### Dependence of the volume per atom of HfNiSi2 (Pmn2_1) on biaxial strain in the (001) plane

Calculations with PBEsol in VASP 6.6.1 are used to find the biaxial strain in the (001) plane at which HfNiSi2 (Pmn2_1) attains a volume per atom of 13.951 Å³, to within 0.010 Å³. Runs can be carried out at 0, +0.5, +1 and +1.5 %, and at no other setting.

The opening run is made at 0 % and gives 13.788 Å³. It is known that stretching a crystal usually gives it more volume. As the result so far is too low, the search moves to +0.5 %, where the value is 13.871 Å³. A linear estimate from the last two results places the target near +0.98 %. The closest setting available, +1 %, yields 13.957 Å³. With the result inside the tolerance, the search is complete after three runs.